Calculations with LDA in Quantum ESPRESSO are used to find which of 14 crystals of three elements has a band gap of 1.98 eV, within 0.08 eV. They are made for one candidate at a time.

The following table lists the known mean atomic mass of every candidate.

```
candidate                  mean atomic mass (u)
Mo2P2O (R-3m)                             53.97
YAl3N4 (I4/mmm)                           28.23
BSbO4 (I4_1/amd)                          32.76
NaNbO3 (cubic perovskite)                 32.78
KTlO2 (R-3m)                              68.87
GaAl3As4 (Pm)                             56.29
Fe2CoNi (P4/mmm)                          57.33
V3IrO8 (P2/m)                             39.42
LaSiO (R-3m)                              61.00
YPtSb (half-Heusler)                     135.25
In3As2P (Imm2)                            87.55
Al2InAs3 (I-4m2)                          65.59
SrMg3O4 (Pm-3m)                           28.07
GaInSe2 (I4/mcm)                          85.62
```

Among crystals of three elements, a higher mean atomic mass has mostly gone together with a smaller band gap in earlier results, and the search makes use of this.

First we calculate NaNbO3, which gives 1.67 eV.

Since the value is too low, the next candidate is SrMg3O4, with a lower mean atomic mass of 28.07 u. Its result is 2.15 eV.

The result lies above the target. We therefore turn to a crystal with a higher mean atomic mass, namely BSbO4 (32.76 u), and obtain 1.76 eV.

The value falls short, so we pick YAl3N4, whose mean atomic mass is lower at 28.23 u. It yields 1.99 eV.

Its result lies within the tolerance of the target, so this is the crystal sought, found after four runs.